For 12 crystals of four elements, the effective electron mass is calculated successively with r2SCAN in VASP until one is found with a value of 1.64 mₑ, within 0.05 mₑ. Earlier calculations provide the minimum direct gap of each candidate, as listed in the following table.

```
candidate   structure  minimum direct gap (eV)
YSc2AlN4           Cm                      1.7
LaCuTeO        P4/nmm                      1.5
Si2GePbO8          P3                      2.5
NaLaSn2O6       Fm-3m                      2.5
HfTi2SnO8          P2                      3.5
AlBAsN           P3m1                      0.8
BaHfAl2O6       I-42m                      3.9
MgZnCd2O4      Cmc2_1                      1.0
Mg3Hg3SeS5       P3m1                      0.5
NaTl2RhF6       Fm-3m                      2.4
ScAl2InS6          Cm                      1.9
CsTlICl          P4mm                      3.1
```

Among crystals of four elements, previous calculations indicate that a larger minimum direct gap generally accompanies a larger effective electron mass. The search is directed accordingly.

For AlBAsN, the first candidate, the effective electron mass is found to be 0.26 mₑ.

As the result is too low, HfTi2SnO8 is chosen next, its minimum direct gap of 3.5 eV being larger. It produces 1.36 mₑ.

The value lies below the target. The next candidate is therefore BaHfAl2O6, with a larger minimum direct gap of 3.9 eV, and its calculation yields 1.61 mₑ.

The value lies within the tolerance of the target, and the crystal sought has been identified after three runs.